Which of 14 crystals of space group Cm reaches a volume per atom of 27.215 Å³, within 0.800 Å³? PET-MAD-S 1.6 calculations in UPET 0.3.1 test one candidate at a time.

The table gives the known mean atomic mass for every candidate.

```
candidate       mean atomic mass (u)
Hf2Nb3CN4                       70.4
Sc2HfGeO7                       41.2
Ba3CdSiGe4                      93.7
CdHg3Pb2Te4Se2                 149.7
ScAl3B2N6                       19.3
Al2AsN                          35.7
YSc3GaN5                        36.4
MgZn3Hg2Se6                     91.3
Al4AsN3                         28.1
SiGe3                           61.5
Mg6Se5S                         47.7
Si2Ge3Pb5                      131.0
Ga7AsP6                         53.5
Mg3ZnCd2Se3S3                   58.0
```

The choice is guided by earlier results for crystals of space group Cm: a higher mean atomic mass has mostly come with a larger volume per atom.

First up is Si2Ge3Pb5, at 31.281 Å³. To come down, the next choice is Ba3CdSiGe4, whose mean atomic mass of 93.7 u is lower. It gives 27.394 Å³. The result for Ba3CdSiGe4, 27.394 Å³, lies close enough to 27.215 Å³. This took two runs.